Biaxial strain in the (100) plane needed for a given density in Ga2SeS2 (Imm2)

We search for the biaxial strain in the (100) plane that brings the density of Ga2SeS2 (Imm2) to 3.82 g/cm³. The tolerance is 0.01 g/cm³. All runs use PBE in GPAW 26.7.0. We can run at -1.2, 0, +1.2 and +2.4 %. No other settings are possible.

At 0 %, the first run yields 3.91 g/cm³. The value so far is too high. We know that stretching a crystal usually lowers its density. This points to +1.2 % as the next setting. It gives 3.83 g/cm³. This is within the tolerance of the target, 3.82 g/cm³. The search ends here, after two runs.